Finding the pressure that gives AlRh (CsCl type) a wanted mean nearest-neighbour distance

Here we search for the pressure that gives AlRh (CsCl type) a mean nearest-neighbour distance of 2.5467 Å, within 0.0020 Å, using PET-OMAD-S in UPET. The choice is limited to 0, 3, 6 and 12 GPa, the only settings at which runs can be made.

We start at 0 GPa and get 2.5718 Å. Because pressure usually brings the atoms closer together, a value that is too high points to 3 GPa. That run gives 2.5587 Å.

From the last two runs, a linear estimate puts the target at about 5.7 GPa. At 6 GPa, the nearest available setting, the result is 2.5466 Å. The result is within the tolerance, so no more runs are needed. The search took three runs.